### Tuning the volume per atom of BaSi2 (CdI2 type) through the biaxial strain in the (0001) plane

Here is our question. At which biaxial strain in the (0001) plane does the volume per atom of BaSi2 (CdI2 type) reach 25.838 Å³, within 0.070 Å³? We answer it with revPBE calculations in GPAW 26.7.0. Only the following settings can be chosen for a run: -4.5, -3, -1.5 and 0 %.

Our starting point is -4.5 %. There the calculation gives 24.842 Å³. The current value is too low. Here the physics helps, since stretching a crystal usually gives it more volume. The next setting is therefore -3 %. It gives 25.331 Å³. Draw a straight line through the last two runs. It reaches the target at about -1.4 %. The nearest available setting is -1.5 %, which gives 25.821 Å³. This is within the tolerance. So the search stops here.